Strain along [0001] under uniaxial stress required for a target minimum direct gap in GaAs (wurtzite)

This memo describes a search for the strain along [0001] under uniaxial stress at which GaAs (wurtzite) has a minimum direct gap of 1.116 eV, within 0.010 eV. Each run is a calculation with HSE06@PBE in GPAW. Before these calculations, the structures were relaxed with PBEsol. Only the settings -0.75, 0, +0.75 and +1.5 % can be used for the calculations.

Starting at -0.75 %, the calculation gives 1.198 eV. The starting setting sat at the edge of what is available, and the value it produced is too high. That leaves only settings on one side. Running +0.75 % next gives 1.036 eV.

A straight line through the last two runs reaches the target at about +0.01 %. The nearest available setting is 0 %, which gives 1.119 eV. That result is close enough to 1.116 eV, and the search stops.

For reference, all runs are collected in the following table in the order they were made.

| strain (%) | minimum direct gap (eV) |
|---|---|
| -0.75 | 1.198 |
| 0.75 | 1.036 |
| 0 | 1.119 |